# Tuning the lattice parameter c of SnO2 (rutile) by pressure

At which pressure does the lattice parameter c of SnO2 (rutile) equal 3.262 Å, within 0.001 Å? The question is answered by PBEsol calculations in SIESTA 5.4.2. Runs are restricted to the settings 0, 1.5, 3 and 6 GPa.

The search begins at 0 GPa, where the result is 3.267 Å. At this stage the result was too high. It is known that pressure usually shortens the lattice parameters. Accordingly, the search moved to 3 GPa, where the calculated value was 3.258 Å. Drawing a straight line through the two latest results gives about 1.7 GPa for the target. The run is made at 1.5 GPa, the nearest available setting, and yields 3.262 Å. This satisfies the tolerance. In total the search comprised three runs.